**Screening of crystals of three elements for a chosen maximum zone-centre phonon frequency without LO shift**

Among 11 crystals of three elements, one with a maximum zone-centre phonon frequency without LO shift of 342 cm⁻¹ to within 20 cm⁻¹ was sought. Candidates were calculated one at a time with PET-MAD-S 1.6 in UPET 0.3.1. From earlier calculations, the volume per atom is already known for every candidate. These values are collected below.

```
candidate  structure  volume per atom (Å³)
RbIBr2        P4/mmm                57.127
Ag3SCl            R3                21.899
Ge4Se3S       P4/mmm                21.817
In2BrF        P4/mmm                29.855
TaMoC2           R3m                13.369
K6MgTe4       P6_3mc                40.152
MoSiC           I4mm                12.375
PbTiO3          P4mm                13.072
Si3Ge5Pb2      I-4m2                25.236
Al2SbAs         P3m1                26.192
Na2WS4        spinel                24.165
```

For crystals of three elements, earlier results indicate that the maximum zone-centre phonon frequency without LO shift is mostly lower where the volume per atom is larger. This relation was used to choose candidates.

Calculation starts with Na2WS4, which gives 476 cm⁻¹.

As the value is above the target, In2BrF is chosen next for its larger volume per atom of 29.855 Å³, and it gives 99 cm⁻¹.

A linear estimate from the last two results places the target near a volume per atom of 26.187 Å³, so Al2SbAs, at 26.192 Å³ the closest among those left, is calculated next. It yields 351 cm⁻¹.

Hence this crystal is the one being looked for, and no further candidates need to be examined.